Among 9 crystals of space group P-3m1, I searched for an elastic constant C12 of 114 GPa within 6 GPa, running LDA in SIESTA for one candidate at a time.

Each candidate already has a calculated mean nearest-neighbour distance from earlier work. These are the values:

```
candidate  mean nearest-neighbour distance (Å)
Sc2InN3                                 2.2315
VWN2                                    2.0794
BaAg2S2                                 2.6865
AlIn2As3                                2.7218
SrMg2Bi2                                2.9993
Mg3Sb2                                  2.8607
Mg2CdBi2                                2.9636
ZrMoN2                                  2.1993
Al3Co2                                  2.3804
```

In crystals of space group P-3m1, the mean nearest-neighbour distance and elastic constant C12 have mostly moved in opposite directions in earlier results: a larger mean nearest-neighbour distance, a lower elastic constant C12. That is used to pick the next candidate. The calculated elastic constant C12 of VWN2, the first candidate, is 267 GPa. Since the value is too high, a larger mean nearest-neighbour distance is needed. AlIn2As3, with 2.7218 Å, gives 56 GPa. Since the value is too low, a smaller mean nearest-neighbour distance is needed. Al3Co2, with 2.3804 Å, gives 112 GPa. This crystal meets the target within the tolerance. Total: three runs.